Finding the strain along [001] under uniaxial stress that gives Zr2SiPbO8 (I-4m2) the wanted volume per atom

We looked for the strain along [001] under uniaxial stress at which the volume per atom of Zr2SiPbO8 (I-4m2) comes to 12.464 Å³, give or take 0.005 Å³. All runs were done with PBEsol in VASP. We only have calculations at 0, +0.8, +1.6 and +2.4 %, so those are the settings to choose from.

The search begins at 0 %, with a result of 12.431 Å³. The value so far is too low. Since stretching a crystal usually gives it more volume, the next setting to try is +1.6 %, which gives 12.495 Å³. A straight line through the last two runs reaches the target at about +0.83 %. The nearest available setting is +0.8 %, which gives 12.463 Å³. It is within the tolerance, so the search is done after three runs.